The question is which of 11 crystals of space group R3c has a band gap of 2.54 eV, within 0.20 eV. I calculate the band gap with G0W0@PBE in VASP, one candidate at a time. Structural relaxation was done separately, with PBEsol, before the calculations reported here.

The mean atomic mass is already known for every candidate and is listed below.

| candidate | mean atomic mass (u) |
|---|---|
| MgPbO3 | 55.90 |
| MgSiO3 | 20.08 |
| AlInS3 | 47.60 |
| LiBiO3 | 52.78 |
| GaInS3 | 56.14 |
| MgSnO3 | 38.20 |
| AlInO3 | 37.96 |
| ScGaO3 | 32.54 |
| TiZnO3 | 32.25 |
| LiNbO3 | 29.57 |
| ScAlO3 | 23.99 |

Earlier results for crystals of space group R3c show that those with a higher mean atomic mass mostly have a smaller band gap. This relation guides the choice among the candidates. The first candidate is MgSnO3, with a band gap of 4.11 eV. Above the target, so next comes AlInS3, whose mean atomic mass is higher at 47.60 u. It gives 2.56 eV. The result meets the target value 2.54 eV, so this is the crystal I was looking for.